Which biaxial strain in the (0001) plane gives GaCuO2 (P6_3/mmc) the wanted volume per atom

To find the biaxial strain in the (0001) plane that gives GaCuO2 (P6_3/mmc) a volume per atom of 10.933 Å³ within 0.010 Å³, I ran WC calculations in SIESTA. The available settings for runs are -1.5, -1, -0.5 and 0 %, and no others.

I started at 0 %, which gives 11.023 Å³. The value so far is too high. Since stretching a crystal usually gives it more volume, the next run was −1 %, which gave 10.851 Å³. From a straight line through the last two points, the target falls at about −0.52 %. At −0.5 %, the nearest setting, the result is 10.938 Å³. This meets the target of 10.933 Å³ within the tolerance, and the search stops after three runs.